**The biaxial strain in the (0001) plane required for a prescribed strain normal to the plane in ZrN (NiAs type)**

Using CP2K at the LDA level, I search for the biaxial strain in the (0001) plane that brings the strain normal to the plane of ZrN (NiAs type) to -0.748 %, with a tolerance of 0.200 %. For this question I was limited to -3, -1.5, +1.5 and +3 %.

A first calculation at +3 % results in -1.283 %. At this point my result was too low. It is known that a crystal that is stretched in a plane usually gets thinner across it, so the next setting I chose was +1.5 %, and it yielded -0.687 %. The run at +1.5 % gives -0.687 % and thus meets the target. In total, I needed two runs. Interpolated between the runs, the exact value of -0.748 % lies at about +1.65 %.